Y2Ni2BiSb (R3m): choosing the biaxial strain in the (0001) plane to reach a given in-plane stress

The question here is at which biaxial strain in the (0001) plane the in-plane stress of Y2Ni2BiSb (R3m) reaches 2.380 GPa, within 0.500 GPa. I answered it with PBEsol calculations in VASP. I could run the calculations only at the following settings: -3, -1.5, +1.5 and +3 %.

A first run at -1.5 % resulted in -2.778 GPa.

It is known that more stretching needs more tensile stress. Because the current value was too low, this pointed to +3 % as the next setting, and the run there gave 4.755 GPa.

A linear estimate from the last two results puts the target near +1.6 %. I used the closest available setting, +1.5 %, which gave 2.519 GPa.

The result meets the target of 2.380 GPa within the tolerance, which ended the search after three runs.